# Adjusting the pressure to obtain a chosen density for ScInO3 (P6_3/mmc)

To find the pressure at which ScInO3 (P6_3/mmc) has a density of 5.57 g/cm³, within 0.01 g/cm³, a series of PBEsol calculations was run in GPAW. Only the settings 0, 1.5, 3, 4.5 and 6 GPa were available for the runs.

At 0 GPa, the first calculation gives a value of 5.39 g/cm³. At this point the result is too low. It is known that pressure raises the density. This points the search toward 3 GPa, where the value is 5.48 g/cm³. From the last two runs, a linear estimate puts the target at about 6.0 GPa. The closest setting available is 6 GPa, and there the result is 5.57 g/cm³. Since this falls within the tolerance, the search is finished.